**Finding the pressure that gives AlBP2 (P-4m2) a wanted band gap**

The question is which pressure gives AlBP2 (P-4m2) a band gap of 0.45 eV, allowing a deviation of 0.03 eV. I answer it with Elk, at the PBEsol level. I can only run calculations at the following settings: 0, 5, 10 and 20 GPa.

A first calculation at 20 GPa yields 0.00 eV. The first run used a setting at one end of the available range, and its result was too low. Only the settings on one side of it are left, so I run 5 GPa next. It gives 0.36 eV. The linear estimate through the last two points is 1.2 GPa. Taking the nearest available setting, 0 GPa, I obtain 0.51 eV. No available setting meets the target. The neighbouring settings 0 GPa and 5 GPa give results on either side of 0.45 eV, and neither is close enough. I report 0 GPa as the closest, with 0.51 eV, and estimate by linear interpolation that the target would be reached at about 2.0 GPa.